Question: at which biaxial strain in the (001) plane does the density of MgZnF4 (Cmmm) reach 3.74 g/cm³, within 0.01 g/cm³? Answered by calculations with revPBE in SIESTA. Settings that can be run are limited to -2, -1, 0, +1 and +2 %.

Initial setting -2 %. Result: 3.79 g/cm³. With the value too high, 0 % is taken next, since stretching a crystal usually lowers its density. Obtained: 3.69 g/cm³.

A straight line through the last two runs reaches the target at about -1.0 %. Nearest available setting -1 %: 3.74 g/cm³. Search complete after three runs: -1 %, with 3.74 g/cm³.